For WMoTe2S2 (single layer), the biaxial strain in its plane is varied until the film height comes to 3.64 Å within 0.01 Å. Runs use UPET 0.3.1 with PET-OMAD-S. Each run must use one of the following settings: 0, +1, +2 and +3 %.

Starting at +1 %, the result is 3.73 Å. The value is too high. With only one run the direction is unknown, so the next run probes +3 % and gives 3.64 Å. That is close enough to 3.64 Å, and no further runs are made.